## Biaxial strain in the (001) plane required for a given band gap in CdSn3O4 (C2/m)

Target: band gap of CdSn3O4 (C2/m) equal to 0.799 eV, within 0.001 eV. The biaxial strain in the (001) plane needed is found from rev-vdW-DF2 calculations in VASP 6.6.1. Calculations can be carried out at 0, +1.2, +2.4 and +3.6 % and at no other settings.

A first run at 0 % gives 0.604 eV. Since the first run, at the outermost setting, came out too low, the search is confined to the settings on one side of it. The next run, at +1.2 %, gave 0.733 eV. Further in the same direction, at +2.4 %, a value of 0.797 eV is found. Not far enough yet. The next run is at +3.6 %: 0.799 eV. The value is within the tolerance, and the search was stopped here, after four runs.